Which biaxial strain in the (0001) plane gives HfTi3CN3 (R3m) the density we want

For HfTi3CN3 (R3m), I look for the biaxial strain in the (0001) plane at which the density comes to 7.573 g/cm³, within 0.020 g/cm³, using PBE in Quantum ESPRESSO. Keep in mind that the setup allows -1, 0, +1 and +2 % and nothing else.

My first run is at -1 %. It gives 7.666 g/cm³.

So far the value comes out too high. I choose 0 % next because stretching a crystal usually lowers its density, and it gives 7.562 g/cm³.

It falls within the tolerance, which ends the search after two runs.